Calculations with HSEsol in the unnamed plane-wave code were run one candidate at a time to find which of 14 crystals that contain magnesium gives a band gap of 4.758 eV within 0.200 eV. Structural relaxation had been done separately, with PBE.

The table below gives the known mean atomic mass for every candidate.

| candidate | structure | mean atomic mass (u) |
|---|---|---|
| MgZnSi2O6 | R3 | 24.2 |
| MgIn2O4 | spinel | 45.4 |
| Sr3MgNb2O9 | P-3m1 | 41.1 |
| Mg4CdO5 | I4/m | 29.0 |
| MgMnRh4O8 | F-43m | 44.2 |
| MgO | wurtzite | 20.2 |
| Mg2GeSnO6 | R3 | 33.6 |
| Mg4ZnO5 | I4/m | 24.3 |
| MgGeO3 | R-3 | 29.0 |
| MgTiO3 | R-3 | 24.0 |
| Mg2SiSnN4 | Pm | 31.4 |
| Mg2ZrTiS6 | R3 | 38.0 |
| MgSc2PbO6 | P-6m2 | 41.7 |
| MgBe3O4 | Amm2 | 14.4 |

For crystals that contain magnesium, earlier results indicated that the band gap was mostly smaller where the mean atomic mass was higher. The search made use of this.

The initial candidate, MgBe3O4, yielded a band gap of 6.830 eV. With the result too high, the search moved to a higher mean atomic mass: Mg4ZnO5 (24.3 u), which gave 4.844 eV. This crystal matched the requirement, and the search ended after two runs.